This search looked for a crystal among 9 crystals that contain silver with a mean nearest-neighbour distance of 1.94 Å, within 0.03 Å. The mean nearest-neighbour distance was computed one candidate at a time, with PET-MAD-S 1.6 in UPET 0.3.1.

The following table lists the candidates with their mean atomic mass, which did not need to be calculated.

| candidate | structure | mean atomic mass (u) |
|---|---|---|
| Ag2SnTe2Se | Cmc2_1 | 111.44 |
| Cu3AgSb4S8 | Pm | 65.13 |
| Ag2GePbSe4 | I-4 | 101.43 |
| In2Ag2Te3Se | C2 | 113.39 |
| InAgSe2 | R3m | 95.16 |
| NaAgBr2 | P3m1 | 72.67 |
| AlAgSeS | I2_12_12_1 | 61.47 |
| Ag3TeC3S2N3 | Cm | 49.45 |
| CoCuAgSn | Pmm2 | 87.26 |

The choice was guided by earlier results for crystals that contain silver, in which a higher mean atomic mass was mostly found together with a larger mean nearest-neighbour distance.

I started with In2Ag2Te3Se, which gave 2.70 Å. This was too high, so a crystal with a lower mean atomic mass was chosen next: AlAgSeS, whose mean atomic mass was 61.47 u. It gave 2.38 Å. Because the result was too high, the search turned to a lower mean atomic mass. Ag3TeC3S2N3, with a mean atomic mass of 49.45 u, gave 1.59 Å. In total, three runs were made. Judging from the results and the rule used for the search, the mean atomic mass of the wanted crystal was expected to lie between 49.45 u and 61.47 u. None of the remaining candidates had a mean atomic mass in this range, so the search ended there. The closest value had been 1.59 Å, obtained for Ag3TeC3S2N3.